At which biaxial strain in the (0001) plane does the mean nearest-neighbour distance of Ti2Mo2C3 (R3m) reach 2.1030 Å? We allow a tolerance of 0.0010 Å and find the answer with PBEsol calculations in VASP. To answer this, we work with a short list of settings: -1, 0, +1 and +2 %. No other settings can be used for the runs.

Our first calculation is at +1 %, and the result is 2.1194 Å.

At this point the result is too high. Here a basic fact helps us: stretching a crystal usually moves its atoms apart. Following it, we choose -1 % for the next run and obtain 2.1028 Å. Because this is within the tolerance, the search is finished after two runs.